On the share of Sb replaced by As needed for a given Young's modulus in AlGaIn2Sb4 (Pmm2)

Calculations with PET-OMat-S in UPET 0.3.1 are used to find at which share of Sb replaced by As the Young's modulus of AlGaIn2Sb4 (Pmm2) comes to 65.7 GPa, within 0.8 GPa. Runs could be performed at 0, 25, 50 and 75 % and at no other settings.

The search begins at 0 %, which gives 55.4 GPa. With the first run placed at the extreme end of the range and its result too low, the search could only move in one direction. 25 % was therefore tried next, giving 60.1 GPa. By a linear estimate from the last two runs, the target lies at about 55 %. At 50 %, the nearest setting available, the value is 65.5 GPa. Since this is within the tolerance of the target value, the search was complete after three runs.

The runs described above are collected in the table below, in the order in which they were carried out.

```json
[
  {"share replaced (%)": 0, "Young's modulus (GPa)": 55.4},
  {"share replaced (%)": 25, "Young's modulus (GPa)": 60.1},
  {"share replaced (%)": 50, "Young's modulus (GPa)": 65.5}
]
```